# The minimum direct gap of crystals that contain aluminium and the search for a wanted value

Among 9 crystals that contain aluminium, we look for one whose minimum direct gap comes to 3.6 eV within 0.2 eV, calculating the minimum direct gap with HSE03 in VASP for one candidate after another. It should be said that the structures were not relaxed in these calculations but had been relaxed beforehand with PBE. What is known in advance is the mean atomic mass of each candidate, set out below.

| candidate | mean atomic mass (u) |
|---|---|
| Cs2AlCuCl6 (Fm-3m) | 56.9 |
| La2ScAlO6 (R3) | 44.6 |
| VAlO4 (P6_3mc) | 23.7 |
| Al3SbAs2 (P3m1) | 58.8 |
| Sc5AlN6 (P31m) | 28.0 |
| AlIn2N3 (I-4m2) | 49.8 |
| Sc2AlBiO6 (R3) | 42.2 |
| AlGaInAs3 (P3m1) | 72.7 |
| AlIn3Sb4 (P3m1) | 107.3 |

Earlier results for crystals that contain aluminium show that those with a higher mean atomic mass mostly have a smaller minimum direct gap. This guides the choice among the candidates. We begin with AlIn3Sb4, for which the calculation gives 0.3 eV. Being too low, this points towards a lower mean atomic mass. The candidate Cs2AlCuCl6, with a mean atomic mass of 56.9 u, gives 2.3 eV. On a linear estimate from the last two results, the target corresponds to a mean atomic mass of roughly 24.1 u. The closest remaining candidate is VAlO4, at 23.7 u, which yields 4.5 eV. The last two results, read as a straight line, place the target at a mean atomic mass of about 37.3 u. This points to Sc2AlBiO6, the nearest of the remaining candidates at 42.2 u, which gives 3.5 eV. That agrees with 3.6 eV within the tolerance, so this crystal is the one we were looking for.